Which of 15 crystals that contain carbon has a formation energy of -1.6982 eV/atom, within 0.0800 eV/atom? We calculate the formation energy with PET-OMat-S in UPET, one candidate at a time. Earlier calculations give the mean nearest-neighbour distance for every candidate, as shown in the following table.

```
candidate    structure  mean nearest-neighbour distance (Å)
Co2TeC          Pmn2_1                               2.0614
HfMo2CN2        I4/mmm                               2.1394
Ta4Mo2SiCN4       Imm2                               2.0869
Hf4CN3            C2/m                               2.2674
ZrHf4CN4           R3m                               2.2651
Si4GeSn2C5          Cm                               1.9840
Ta3Mo3C4          P3m1                               2.1599
TaNb2V3C6          P-6                               2.0398
ZrAlC2          P4/mmm                               2.2321
Si4Ge3C          P-43m                               2.1584
HfTa4NbC6         Cmmm                               2.2422
Cr4AlPbC2        P-6m2                               2.1997
Ti3AlC2       P6_3/mmc                               2.2361
Ti6CrAlC4        P-6m2                               2.2258
Ta2VW3C6            Cm                               2.1987
```

Earlier results for crystals that contain carbon show that those with a larger mean nearest-neighbour distance mostly have a lower formation energy. We use this to guide the choice of the next candidate.

1. The search starts with Ta4Mo2SiCN4, which gives -0.4932 eV/atom.
2. The value lies above the target. We therefore choose a crystal with a larger mean nearest-neighbour distance, namely ZrHf4CN4 (2.2651 Å), which gives -1.6655 eV/atom.

That is close enough to -1.6982 eV/atom, and the search among the crystals is complete.